We want the share of As replaced by Bi at which the volume per atom of InAs (zinc blende) comes to 34.70 Å³, give or take 0.50 Å³, and we are finding it with SevenNet-0 in SevenNet. Runs are only possible at 0, 25, 50, 75 and 100 %.

Starting from 0 %, we get 29.66 Å³. A value that is too low from the very end of the range narrows things down to one side. Our next run therefore used 25 %, and it returned 32.17 Å³. A linear estimate from the last two runs points to about 50 %. The nearest available setting is 50 %, and it gives 34.69 Å³. This meets the target of 34.70 Å³ within the tolerance, and the search is finished.

The runs above are summed up in the table that follows, in the order we ran them.

| share replaced (%) | volume per atom (Å³) |
|---|---|
| 0 | 29.66 |
| 25 | 32.17 |
| 50 | 34.69 |